The question addressed is at which pressure the density of V4CN3 (P3m1) reaches 4.97 g/cm³, within 0.01 g/cm³. This is answered by optB88-vdW calculations in SIESTA 5.4.2. Calculations can be carried out only at the following settings: 0, 1.5, 3 and 4.5 GPa.

A first run was made at 0 GPa, giving 4.86 g/cm³.

Because pressure raises the density, a value that is too low indicates on which side the next setting should lie. The run is therefore made with 1.5 GPa. It gives 4.90 g/cm³.

The linear estimate based on the last two runs is about 4.1 GPa. Since 4.5 GPa is the nearest available setting, it was chosen, giving 4.96 g/cm³.

The value is accepted, since it falls within the tolerance of the target. The search ends after three runs.

The runs reported so far are collected in the following table, in the order in which they were made.

```
pressure (GPa)	density (g/cm³)
0	4.86
1.5	4.90
4.5	4.96
```